Objective: identify which of 14 crystals of three elements has an elastic constant C44 of 72.72 GPa, within 5.00 GPa. The elastic constant C44 is calculated with PET-OMat-S in UPET 0.3.1, one candidate at a time.

Candidate mean nearest-neighbour distances from earlier calculations are tabulated below.

| candidate | mean nearest-neighbour distance (Å) |
|---|---|
| WMo2N3 (P6_3/mmc) | 2.1780 |
| HfFe4W (P6_3mc) | 2.5074 |
| V3MoC2 (P-3m1) | 2.0432 |
| GaCoCu2 (P4mm) | 2.4649 |
| SrAg2As2 (P4/nmm) | 2.7919 |
| BeFeCo2 (P4/mmm) | 2.3605 |
| CdAg2Pb (F-43m) | 3.0737 |
| Ni2BiAs (P-6m2) | 2.4989 |
| GaCuS2 (I-42d) | 2.3129 |
| PrCu3C2 (P6/mmm) | 2.3049 |
| MnFe2Co7 (P3m1) | 2.4588 |
| Y2In3N5 (I4/mmm) | 2.3174 |
| KNa2Sb (Heusler) | 3.3819 |
| TmInFe2 (Heusler) | 2.8173 |

Guide for crystals of three elements: a larger mean nearest-neighbour distance mostly means a lower elastic constant C44, according to earlier results. The search starts with Ni2BiAs, which gives 28.77 GPa. Since the value falls short of the target, PrCu3C2 is chosen next for its smaller mean nearest-neighbour distance of 2.3049 Å. Result: 21.18 GPa. Contrary to expectation, the result for PrCu3C2 moved away from the target. This shows that the mean nearest-neighbour distance does not account for everything. The search continues from here. To raise the value, a crystal with a smaller mean nearest-neighbour distance is taken: V3MoC2, at 2.0432 Å. Its result is 68.99 GPa. This crystal is the one sought. The search is complete.